This exercise finds the pressure giving Zr4Pt7Ge6 (Im-3m) a density of 12.514 g/cm³, within 0.030 g/cm³. All runs are r2SCAN calculations in VASP. Only the settings 0, 2.5, 5 and 10 GPa are available for runs.

Starting at 2.5 GPa gives 12.679 g/cm³.

The value so far is too high. Since pressure raises the density, the next run uses 0 GPa. It gives 12.508 g/cm³.

This meets the target of 12.514 g/cm³ within the tolerance, and the search stops.

An interpolation between the runs places exactly 12.514 g/cm³ at about 0.09 GPa.